This protocol describes a search for the biaxial strain in the (001) plane at which the density of NbAs (I4_1md) equals 8.27 g/cm³ within 0.01 g/cm³. All runs use PBEsol in VASP 6.6.1. Keep in mind that calculations are possible at -2, -1, 0, +1 and +2 % and at no other settings.

The first run, at +2 %, gives 7.97 g/cm³.

Known from physics: stretching a crystal usually lowers its density. With the current value too low, the search moves to 0 % and obtains 8.12 g/cm³.

From a linear estimate through the two most recent runs, the target should lie at about −2.0 %. The next run is at −2 %, the nearest available setting, and gives 8.27 g/cm³.

The target is reached within the tolerance after three runs, and the search is complete.